Among 12 crystals that contain carbon, the crystal with a shear modulus of 24 GPa, within 5 GPa, was searched for by calculating candidates individually with PET-OMAD-S in UPET.

Values of formation energy for each candidate, taken from earlier calculations, are listed below.

| candidate | formation energy (eV/atom) |
|---|---|
| Y6SiPbC2 (P4/mmm) | -0.5953 |
| Nb4PC2S (P-6m2) | -0.9087 |
| SiSn8C (Imm2) | 0.3568 |
| Si4GeCN8 (R3m) | -0.4928 |
| VSi5C6 (P-4m2) | -0.1363 |
| In2CS (R3m) | 0.2572 |
| Ta3Si5C8 (P-4) | 0.0841 |
| Si3GeSnC3 (R3m) | 0.3407 |
| Zr2HfCN2 (Imm2) | -1.6862 |
| TiTa3C4 (Pm-3m) | -0.8001 |
| ZrTiC2 (P-6m2) | -0.7716 |
| Cd2AgCCl (Imma) | 0.3031 |

In previous work on crystals that contain carbon, crystals with a higher formation energy were found for the most part to have a lower shear modulus. This observation informed the order in which candidates were examined. The first candidate, TiTa3C4, gave a shear modulus of 165 GPa. With the result above the target, the search moved to SiSn8C, whose formation energy is higher at 0.3568 eV/atom, and obtained 17 GPa. A straight line through the last two results places the target at a formation energy of about 0.3021 eV/atom. Of the remaining candidates, Cd2AgCCl (0.3031 eV/atom) comes closest, and it gave 27 GPa. This crystal thus satisfies the target of 24 GPa and concludes the search.